Among 11 crystals that contain arsenic, we look for a band gap of 1.7 eV within 0.1 eV. Candidates are run one after another with PBE0 in VASP. Geometries were relaxed with r2SCAN before the runs reported here.

The table below lists the mean atomic mass of each candidate, which is already known.

| candidate | mean atomic mass (u) |
|---|---|
| AlGa3InAs3P2 (Cm) | 64 |
| Ga7As6P (R3) | 69 |
| MgVAsO6 (Cm) | 27 |
| Al2In3As3P2 (R3m) | 69 |
| Al2Ga2Sb3As (R3m) | 79 |
| Ga3SbAs2 (I-4m2) | 80 |
| In3As2P (Imm2) | 88 |
| Ag6AsPS8 (Pm) | 63 |
| Al4In2As3P3 (Cm) | 55 |
| Ga4In2As3P3 (Cm) | 69 |
| NaAsCO (R3m) | 31 |

Guiding the search is a trend seen earlier in crystals that contain arsenic, whose members with a higher mean atomic mass mostly show a smaller band gap.

For Ga7As6P, the first candidate, the result is 2.3 eV.

Too high. Moving to a higher mean atomic mass, we try Ga3SbAs2 (80 u) and get 1.5 eV.

The linear estimate from the last two results is a mean atomic mass of about 77 u. Al2Ga2Sb3As, with 79 u, is nearest among those left and gives 1.7 eV.

This crystal is the one sought, so the search ends after three runs.